This page tracks a search among 12 crystals of space group Immm. The goal is a density of 9.692 g/cm³, give or take 0.300 g/cm³. Candidates are calculated one by one with PBEsol in Quantum ESPRESSO 7.5. The mean atomic mass is already known for every candidate. It is listed below.

```
candidate	mean atomic mass (u)
HfTa2V2C5	70.23
Zr2HfNb2N5	61.68
Zr2HfN3	67.16
K2Sr3La2O7	52.20
Zr3TiO8	37.46
Ge3SnO8	38.72
Ca5Se4S	54.83
ZrHf4C5	86.52
NbPS	51.98
K2TiO3	29.01
PtRh2	133.63
Mn2CrSe3	66.46
```

The choice is guided by earlier results for crystals of space group Immm. They show that a higher mean atomic mass mostly comes with a higher density.

For K2Sr3La2O7, the first candidate, we get 4.788 g/cm³. The value falls short. ZrHf4C5 has a higher mean atomic mass, namely 86.52 u. We calculate it and get 11.647 g/cm³. Drawing a straight line through the last two results gives a mean atomic mass of about 76.74 u. We pick HfTa2V2C5, whose mean atomic mass of 70.23 u is closest. It gives 11.257 g/cm³. The result is above the target. The next candidate should have a lower mean atomic mass. We take Ca5Se4S, whose mean atomic mass is 54.83 u, and get 3.691 g/cm³. A straight line through the last two results puts the target at a mean atomic mass of about 67.04 u. Of the remaining candidates, Zr2HfN3 comes nearest (67.16 u). It gives 9.573 g/cm³. The result is close enough to the target. So this crystal is the one we wanted.